We wish to determine the strain along [001] under uniaxial stress that brings the maximum zone-centre phonon frequency without LO shift of FeNi (P4/mmm) to 277.6 cm⁻¹, to within 0.8 cm⁻¹. The calculations are made in VASP with PBE. In the present case, a calculation can be run at -1.5, -0.75, 0, +0.75 and +1.5 % only.

To begin with, we try 0 %, and the result is 285.7 cm⁻¹. We are above the target, and from one result we cannot yet tell the direction. We therefore calculate at −1.5 % as well, with the result 293.0 cm⁻¹. A straight line through the last two results reaches the target at about +1.66 %. The nearest available setting is +1.5 %, which gives 277.7 cm⁻¹. The value agrees with the target of 277.6 cm⁻¹ within the tolerance, which concludes the search after three runs.

All of the calculations described above are gathered below, listed in the order in which they were made.

```
strain (%),"max. phonon at Γ, no LO shift (cm⁻¹)"
0,285.7
-1.5,293.0
1.5,277.7
```